Looking among 13 crystals that contain phosphorus for a band gap of 1.226 eV within 0.200 eV. Band gap is calculated for one candidate at a time, with G0W0@PBE in VASP. Relaxation of the structures was done earlier, with LDA.

The candidates, with mean atomic mass as already known:

\begin{tabular}{lrr}
\hline
candidate & structure & mean atomic mass (u) \\
\hline
Ga3PO7 & R3m & 32 \\
Sc3PO7 & R3m & 25 \\
BiPS4 & I-4 & 61 \\
Al2AsP & R3m & 40 \\
AlGa3P4 & P-43m & 45 \\
ScGa2PO7 & Cm & 30 \\
InPS4 & I-4 & 46 \\
In4AsP3 & Pmm2 & 78 \\
Al2GaAsP2 & P3m1 & 43 \\
GaP & R-3m & 50 \\
ScPS4 & I-4 & 34 \\
GaP & wurtzite & 50 \\
GaIn2P3 & Cm & 65 \\
\hline
\end{tabular}

Earlier results for crystals that contain phosphorus show that those with a higher mean atomic mass mostly have a smaller band gap. This guides the choice.

Beginning with AlGa3P4, the result is 2.031 eV.

The result is too high, so GaP (wurtzite) follows, its mean atomic mass higher at 50 u. Result 2.135 eV.

Against the rule of thumb, GaP (wurtzite) lies further from the target. Mean atomic mass is not the whole story. Continuing. To bring the result down, BiPS4 was tried, having a higher mean atomic mass of 61 u. It gives 1.400 eV.

This is the crystal sought, found after three runs.